Target: a volume per atom of 10.1 Å³ within 0.1 Å³ for ZrHf3O8 (P-42m). Variable: share of Hf replaced by Ti. Calculations: MS2, VASP 6.6.1. The admissible settings are 0, 33.3, 66.7 and 100 %, and no others.

Run 1 (0 %): 11.0 Å³. Since the first run already sat at an end of the range and came out too high, every remaining candidate lies on one side of it. Next: 66.7 %. Result: 10.4 Å³.

Continuing in the same direction, to 100 %: 10.1 Å³. That meets the target of 10.1 Å³ within the tolerance, so no further run is needed.

All runs described above are listed below in the order in which they were made.

```
share replaced (%)	volume per atom (Å³)
0	11.0
66.7	10.4
100	10.1
```